Finding a crystal with a given elastic constant C33 among crystals that contain titanium

The task is to find, among 10 crystals that contain titanium, one with an elastic constant C33 of 403 GPa, within 10 GPa. Candidates are calculated one after another with r2SCAN in the unnamed code.

The volume per atom of each candidate is known from earlier calculations and is listed in the table below.

```
candidate          volume per atom (Å³)
Ti3Co4Ag (R-3m)                    12.8
Ti2TaAl5 (P4/mmm)                  15.9
HfTiC2 (I4_1/amd)                  11.4
TiNb2Al (P4/mmm)                   17.0
TiCo6W (P-6m2)                     11.2
TiWSiC3 (P3m1)                     12.1
TiAl10W (P312)                     15.5
TiMoGe2 (P4mm)                     15.5
TiVCN (P3m1)                        9.2
Ti2InB (P6_3/mmc)                  16.2
```

The choice is guided by earlier results for crystals that contain titanium, in which a larger volume per atom mostly goes with a lower elastic constant C33.

The first candidate is TiMoGe2, and its elastic constant C33 comes out as 359 GPa. The result is too low. Going to a smaller volume per atom leads us to TiWSiC3 (volume per atom 12.1 Å³), with a result of 407 GPa. This crystal therefore meets the target of 403 GPa, and the search is complete.